Let's search 14 crystals that contain arsenic for one whose maximum zone-centre phonon frequency without LO shift comes to 283.1 cm⁻¹, within 7.0 cm⁻¹, calculating one candidate at a time with PBEsol in VASP.

From earlier calculations we already know the bulk modulus of each candidate:

| candidate | structure | bulk modulus (GPa) |
|---|---|---|
| ZnSiAsP | P3m1 | 74.5 |
| Al8SbAs7 | Pmm2 | 69.3 |
| AlGaBiAs | I2_12_12_1 | 54.3 |
| In3As2P | I-4m2 | 59.1 |
| CdAs2 | I4_122 | 46.1 |
| Ga4Sb2AsP | I-42m | 61.4 |
| RbSr2AsBr2 | P-6m2 | 25.1 |
| BaNaAs | P-6m2 | 30.6 |
| AlIn2BiAs2 | Cm | 51.3 |
| InCdAsTe | R3m | 47.3 |
| Al2GaBiAs2 | I-4m2 | 59.2 |
| TaRuAs | half-Heusler | 210.3 |
| MgHgSn2As4 | I-4 | 53.0 |
| Ga5As3P2 | Cm | 75.3 |

We can lean on earlier results here. For crystals that contain arsenic, a higher bulk modulus mostly comes with a higher maximum zone-centre phonon frequency without LO shift. The search opens with CdAs2, with a maximum zone-centre phonon frequency without LO shift of 253.2 cm⁻¹. This undershoots. The search turns to Ga4Sb2AsP, whose bulk modulus is higher at 61.4 GPa. The result is 322.4 cm⁻¹. From a straight line through the last two results, we'd want a bulk modulus around 52.7 GPa. That points to MgHgSn2As4 (53.0 GPa), with a result of 284.6 cm⁻¹. This is the crystal that meets 283.1 cm⁻¹, and we stop.